I tried to determine the share of Sn replaced by Ge at which SnSe (Pnma) reaches a mean nearest-neighbour distance of 2.687 Å, allowing a deviation of 0.010 Å. All runs were done with rev-vdW-DF2 in VASP 6.6.1. I could only run the calculations at 0, 25, 62.5, 87.5 and 100 %.

The first calculation was at 100 %, and the result was 2.579 Å. The starting setting was already at the limit of the range, and the value was too low, so only one direction was left to search. The run with 62.5 % gave 2.623 Å.

From a linear estimate based on the last two runs, the target should be at about 8 %. I ran the closest available setting, 0 %, and got 2.771 Å. A linear estimate from the last two runs put the target at about 35 %. I could not use that value exactly, so I ran 25 % instead and obtained 2.685 Å. The result is within the tolerance, which ended the search after four runs.